Target: mean nearest-neighbour distance of 2.9043 Å ± 0.0400 Å among 11 crystals that contain strontium. Candidates are calculated one by one with PBE in CP2K 2026.2.

Known mean atomic mass of each candidate:

```
candidate    structure  mean atomic mass (u)
Sr2ZrTiO6       P4/mcc                 41.03
Sr2TaGaO6         I4/m                 52.19
Ba2SrTi3O9      P4/mmm                 43.32
Sr2ZnP2           Ibam                 60.51
SrHfTi2O6       P4/mmm                 45.78
SrCaH4          P4/nmm                 21.96
CsSrBr3           Pnma                 92.05
Sr2GaIn2Pb        P3m1                113.63
SrAl2Ge2         P-3m1                 57.37
SrHfMoO6         F-43m                 50.89
Sr2Zr2P3Cl3       Amm2                 55.70
```

For crystals that contain strontium, earlier results link mean atomic mass and mean nearest-neighbour distance: where the mean atomic mass is higher, the mean nearest-neighbour distance is mostly larger as well. This sets the order of the search.

1. SrAl2Ge2 is calculated first and gives 2.7127 Å.
2. Below target. Next is Sr2ZnP2, with a higher mean atomic mass of 60.51 u: 2.7442 Å.
3. To bring the value up, CsSrBr3 is chosen for its higher mean atomic mass (92.05 u). Result: 3.1963 Å.

The search ended without a match. Based on the results so far and the search rule, the wanted crystal should have a mean atomic mass between 60.51 u and 92.05 u, but none of the untried candidates falls in that range. The closest result was that of Sr2ZnP2, at 2.7442 Å.